Which biaxial strain in the (0001) plane brings the mean nearest-neighbour distance of HfSe2 (CdI2 type) to a set value?

We look for the biaxial strain in the (0001) plane that brings the mean nearest-neighbour distance of HfSe2 (CdI2 type) to 2.6772 Å, with a tolerance of 0.0010 Å. Each run uses PBE+D3(BJ) in VASP. Only the settings -1.5, -0.75, 0, +0.75 and +1.5 % are available for runs.

Run one uses 0 % and returns 2.6662 Å. The current value is too low. From physics we know that stretching a crystal usually moves its atoms apart, so +1.5 % is the sensible next choice. It yields 2.6778 Å. This lies within the tolerance, so the search stops.